This section searches 12 crystals of space group C2/m that contain tin for one with a density of 4.884 g/cm³ within 0.200 g/cm³. Each candidate's density is calculated in turn with PBEsol, using VASP 6.6.1. Each candidate's mean atomic mass is known beforehand and is given in the table below.

| candidate | mean atomic mass (u) |
|---|---|
| Zn4SnSe4S | 73 |
| HfSi2Ge4SnO16 | 37 |
| Sn2TeSe | 111 |
| GeSnBi2Sb2Te8 | 134 |
| SiGe4SnN8 | 39 |
| Ti3SnO8 | 33 |
| SiGeSn | 73 |
| Hf4ZnSn | 150 |
| Ni3Sn2Sb2 | 94 |
| ZrHf2Sn3N8 | 65 |
| Hf2GeSnO8 | 56 |
| Al2Ga2SnO8 | 34 |

In earlier work on crystals of space group C2/m that contain tin, those with a higher mean atomic mass were mostly found to have a higher density. Candidates are picked with this in mind.

The search starts with Al2Ga2SnO8, which gives 5.102 g/cm³. With the value above the target, a candidate with a lower mean atomic mass is needed, and Ti3SnO8 (33 u) gives 4.990 g/cm³. With this the search is complete after two runs: this is the crystal required.